Here we go through 11 crystals of space group F-43m, calculating the Debye temperature of one at a time with PET-OMat-S in UPET 0.3.1, until one reaches 625.9 K within 7.0 K.

Earlier calculations give the mean nearest-neighbour distance for every candidate, as listed here.

| candidate | mean nearest-neighbour distance (Å) |
|---|---|
| Co5CuTe8 | 2.5049 |
| LuYMgAl | 3.1509 |
| LiMgPdSn | 2.8180 |
| LuScGaAu | 3.0025 |
| MgCr4CoO8 | 2.0094 |
| ZrAg5 | 2.8668 |
| ZrHfAlPt | 2.8817 |
| VAl4HgSe8 | 2.5611 |
| GdMgFe4 | 2.6522 |
| KNdMgHg | 3.4346 |
| YMgAuSn | 3.0993 |

For crystals of space group F-43m, earlier results suggest that as the mean nearest-neighbour distance rises, the Debye temperature tends to fall. That helps in choosing which candidate to try.

We start with KNdMgHg, which gives 153.1 K.

Since the value is too low, we move to MgCr4CoO8, which has a smaller mean nearest-neighbour distance (2.0094 Å). The result is 629.8 K.

This crystal is the one we were looking for.